Which of these 10 crystals that contain oxygen reaches a band gap of 6.0 eV, within 0.2 eV? We find out by running G0W0@PBE in VASP 6.6.1 on one candidate after another. Before these calculations, the crystal structures were relaxed with a different method, HSE06. Here are the candidates with their known mean atomic mass:

```
candidate  structure  mean atomic mass (u)
ZnO           P6_3mc                  40.7
BaCaTi2O6       Pmm2                  36.9
LiScO2          R-3m                  21.0
Na2CO3      P6_3/mmc                  17.7
ScAuO2          R-3m                  68.5
BaTi2PbO6       Pmm2                  53.6
CuScO2          R-3m                  35.1
Cd4SiGeO8       P2/m                  48.5
LaAlAg2O4       C2/m                  55.7
SiO2           I-42d                  20.0
```

We can use a trend from earlier results. For crystals that contain oxygen, the band gap is mostly smaller where the mean atomic mass is higher.

Starting with LiScO2, we get 5.3 eV.

Below the target, so we choose Na2CO3, whose mean atomic mass of 17.7 u is lower, and obtain 6.0 eV.

That is within the tolerance, so the search is over.